Which biaxial strain in the (0001) plane gives Al3GaO6 (R-3) the desired minimum direct gap

Target: a minimum direct gap of 4.617 eV for Al3GaO6 (R-3), within 0.040 eV. Setting: biaxial strain in the (0001) plane. Method: PBE in ABINIT 10.8.3. Calculations are available only at -1, 0, +1 and +2 %.

At +2 %, the result is 4.074 eV. The search began at an end of the available settings. That result falls short of the target. The next candidate is 0 %, on the only side left. It yields 4.638 eV. This value is close enough to 4.617 eV. The search is complete after two runs. Interpolated, the setting for exactly 4.617 eV is about +0.07 %.